The task is to find the biaxial strain in the (10-10) plane for which the strain normal to the plane of B13C2 (R-3m) equals 0.26 %, allowing 0.06 %. Runs are done with PBE in GPAW. The available settings are -1.5, -0.75, +0.75 and +1.5 %. No runs are possible between or beyond them.

Starting at +1.5 % gives -0.54 %. As the value is too low and a crystal that is stretched in a plane usually gets thinner across it, the search moves to -0.75 %. This gives 0.29 %. That meets the target of 0.26 % within tolerance. No further runs needed. An interpolation between the runs puts the exact value of 0.26 % at about -0.669 %.